Which biaxial strain in the (0001) plane brings the maximum zone-centre phonon frequency without LO shift of MoSeS (P-6m2) to 453.9 cm⁻¹, give or take 0.8 cm⁻¹? The calculations below, done with PBE+D3(BJ) in VASP 6.6.1, settle it. Runs were only possible at -0.8, 0, +0.8 and +1.6 %, so the answer is limited to those points.

A first run at +1.6 % yields 446.9 cm⁻¹.

With the first run at the end of the range already too low, the search could only move one way. Running +0.8 % gave 451.3 cm⁻¹.

A straight line through the last two runs reaches the target at about +0.33 %. The nearest available setting is 0 %, which gives 455.5 cm⁻¹.

Neither 0 % nor +0.8 % gets within tolerance, although 453.9 cm⁻¹ lies between their results and no setting sits between them. Best of the two is 0 % with 455.5 cm⁻¹. Linear interpolation suggests the target corresponds to about +0.30 %.